Screening crystals of four elements for a target effective hole mass

Target: an effective hole mass of 0.688 mₑ, within 0.050 mₑ. Candidates: 11 crystals of four elements. Method: r2SCAN in Quantum ESPRESSO, one candidate per run. We used structures relaxed with PBE.

Known values of band gap from earlier calculations:

```
candidate,structure,band gap (eV)
Y4ZrHfO10,Amm2,4.72
Cu3AuSO,R3m,1.34
LaScB2O6,R-3,5.28
ZrHfTi2S8,Cmm2,0.34
YScB2O6,R-3,5.18
MgZn2CdS4,P3m1,2.03
SrMgZnN2,P2/c,1.41
Ba2SrTi3O9,P4mm,2.32
CaMgZnN2,P2/c,1.64
LaYSc2O6,P-3m1,3.75
RbKIBr,P4/mmm,4.52
```

Among crystals of four elements, those with a larger band gap mostly have a larger effective hole mass, according to earlier results. The search uses this trend.

1. A first calculation, for SrMgZnN2, gives 0.411 mₑ.
2. Below the target, the search moves to a larger band gap and takes Ba2SrTi3O9 (2.32 eV). This gives 1.251 mₑ.
3. A straight line through the last two results puts the target at a band gap of about 1.71 eV. Of the remaining candidates, CaMgZnN2 comes nearest, at 1.64 eV. It gives 0.448 mₑ.
4. A straight line gives about 1.84 eV for the band gap. Among the remaining crystals, MgZn2CdS4 (2.03 eV) is nearest. The result is 0.578 mₑ.

The search ended without a match. The results so far and the search rule place the wanted band gap between 2.03 eV and 2.32 eV. No untried candidate falls in that range. The closest result was that of MgZn2CdS4, at 0.578 mₑ.